Goal: a change in volume per atom of -0.437 % ± 0.040 % among 14 oxygen-doped crystals. Candidates are calculated one by one (MACE-MPA-0, MACE 0.3.16).

Distance to the site's neighbours for each candidate, from earlier calculations:

| candidate | crystal structure | defect | mean distance to neighbours (Å) |
|---|---|---|---|
| Ba3NaN | P6_3/mmc | O-doped, cell of 30 atoms | 2.79 |
| Zr3HfN4 | Pm-3m | O-doped, cell of 64 atoms | 2.38 |
| HfTaNb4N6 | Amm2 | O-doped, cell of 24 atoms | 2.29 |
| Al4PN3 | Pm | O-doped, +1.5% biaxial strain in the (001) plane, cell of 32 atoms | 2.05 |
| Zr3CN2 | C2/m | O-doped, cell of 24 atoms | 2.37 |
| Ga2InN3 | P3m1 | O-doped, cell of 36 atoms | 2.11 |
| LaY4N5 | R-3m | O-doped, cell of 30 atoms | 2.53 |
| BN | zinc blende | O-doped, cell of 54 atoms | 1.66 |
| Zr2HfTiN4 | R3m | O-doped, cell of 32 atoms | 2.33 |
| Sc3InN4 | P4/mmm | O-doped, −2.4% biaxial strain in the (001) plane, cell of 32 atoms | 2.30 |
| ZrHfC2 | R-3m | O-doped, cell of 28 atoms | 2.40 |
| HfC | rock salt | O-doped, cell of 32 atoms | 2.39 |
| GaN | Cmc2_1 | O-doped, +1.5% biaxial strain in the (11-20) plane, cell of 32 atoms | 2.07 |
| Hf4C3N | P4/mmm | O-doped, +1.6% biaxial strain in the (001) plane, cell of 32 atoms | 2.39 |

For oxygen-doped crystals, earlier results link a larger distance to the site's neighbours mostly to a smaller change in volume per atom. The next candidate is picked accordingly.

1. Start with O-doped Al4PN3: 0.537 %.
2. To come down, the search turns to a larger distance to the site's neighbours: O-doped ZrHfC2 (distance to the site's neighbours 2.40 Å) yields -0.538 %.
3. A straight line through the last two results puts the target at a distance to the site's neighbours of about 2.37 Å. Nearest among those left is O-doped Zr3CN2 (2.37 Å), which gives 0.111 %.
4. Too high. Next is O-doped HfC, whose distance to the site's neighbours is larger (2.39 Å). Result: -0.419 %.

The result meets -0.437 % within the tolerance, and this crystal is the one looked for.